Finding the strain along [0001] under uniaxial stress that gives Al5As2P3 (R3m) the wanted volume per atom

So here's the problem: for Al5As2P3 (R3m), what strain along [0001] under uniaxial stress gives a volume per atom of 21.37 Å³, to within 0.02 Å³? We'll work it out with GFN1-xTB calculations in tblite 0.8.0. We can only run the calculation at a fixed set of settings, namely -1, 0, +1 and +2 %.

Starting at 0 %, the result is 21.49 Å³.

The current value is too high. It is known that stretching a crystal usually gives it more volume. Following that, the next setting is -1 %, with a result of 21.37 Å³.

That meets the target of 21.37 Å³ within the tolerance. The search took two runs in total.